For Cd2Pt (antifluorite), the share of Pt replaced by Cu is sought that gives a maximum zone-centre vibration frequency of 176.20 cm⁻¹ to within 1.00 cm⁻¹. Each setting is evaluated with r2SCAN in the unnamed code. Runs can be carried out at 0, 25, 50, 75 and 100 %, and at no other settings.

The first run, at 50 %, gives 163.93 cm⁻¹.

A second run at 0 % serves to find the direction, as the first value is too low. This run yields 154.45 cm⁻¹.

Reversing direction after the wrong step, the next run is made at 100 % and yields 176.17 cm⁻¹.

This lies within the tolerance, and the search ends.